Finding the biaxial strain in the (001) plane that gives BaFeCoAs2 (I-4m2) the wanted mean nearest-neighbour distance

This memo tracks a search on BaFeCoAs2 (I-4m2). The biaxial strain in the (001) plane is varied until the mean nearest-neighbour distance is 2.5687 Å within 0.0020 Å. All runs use PET-OMat-S in UPET 0.3.1. The calculations cover -2, -1, 0, +1 and +2 %. No other settings are available.

First run, at 0 %: 2.5470 Å.

Current result: too low. From physics, stretching a crystal usually moves its atoms apart. So the search moves to +2 %. Result: 2.5680 Å. This falls within the tolerance, and the search is done.